**Finding the biaxial strain in the (001) plane at which Zr2HfTiO8 (P-1) reaches a target band gap**

Using PBEsol in VASP 6.6.1, I look for the biaxial strain in the (001) plane at which Zr2HfTiO8 (P-1) reaches a band gap of 2.511 eV, within 0.004 eV. The settings I can compute are limited to -3, -1.5, 0, +1.5 and +3 %.

Run one, at 0 %: 2.491 eV. That is too low, and one run does not show which way to go, so I try +1.5 %. It gives 2.463 eV.

Drawing a straight line through the last two results puts the target near -1.1 %. At -1.5 %, the nearest setting, I obtain 2.511 eV. It matches the target of 2.511 eV within the tolerance. Search complete.